# A target volume per atom among crystals of space group P4/nmm

We look for a volume per atom of 10.420 Å³, within 0.500 Å³, among 12 crystals of space group P4/nmm. One crystal is calculated at a time. The method is PBE, and the program is VASP. The mean atomic mass is already known for each candidate. It is listed below.

| candidate | mean atomic mass (u) |
|---|---|
| TaPO5 | 41.7 |
| CoRh | 80.9 |
| BaZnBiF | 107.7 |
| ScTiN2 | 30.2 |
| NdCo2SnPb | 117.6 |
| LaGa2Co2 | 79.2 |
| BaCdBiF | 119.4 |
| TbCoIrGe2 | 111.1 |
| SrAgSeF | 73.4 |
| PrMn10Si2 | 57.4 |
| SrNiAuSn2 | 116.1 |
| Al4CoNi | 37.6 |

Among crystals of space group P4/nmm, a higher mean atomic mass usually goes with a larger volume per atom. The search uses this to pick the next candidate.

The search starts with SrAgSeF. The result is 20.711 Å³. The value is too high. The next crystal, ScTiN2, has a lower mean atomic mass of 30.2 u. The result is 10.514 Å³. This crystal meets the target. No further candidates were checked.